# Which of the crystals of space group P-3m1 has the minimum optical phonon frequency we want

The task is to find, among 10 crystals of space group P-3m1, one with a minimum optical phonon frequency of 19.1 cm⁻¹, give or take 4.0 cm⁻¹. Candidates are calculated one by one with EAM in LAMMPS.

Here are the candidates alongside their bulk modulus, as found in earlier calculations.

| candidate | bulk modulus (GPa) |
|---|---|
| Fe3Co2Pd | 184.7 |
| Ni2Pd | 144.4 |
| Fe2Co3Pt | 231.5 |
| Fe3Pd | 125.3 |
| FeCo3 | 165.3 |
| Fe3Co2Ni | 167.5 |
| Fe3Co2Pt | 228.6 |
| Ti4W5 | 221.9 |
| Fe8Ni3Cu | 133.2 |
| Co3Pt2 | 217.5 |

Previous results for crystals of space group P-3m1 suggest a useful rule: where the bulk modulus is higher, the minimum optical phonon frequency is mostly higher too. The search makes use of this. Beginning with Fe3Co2Pd, we obtain a minimum optical phonon frequency of 133.0 cm⁻¹. That is too high, so the next candidate should have a lower bulk modulus: Fe3Pd, with 125.3 GPa. It gives 19.4 cm⁻¹. This is the crystal being sought, so the search ends here.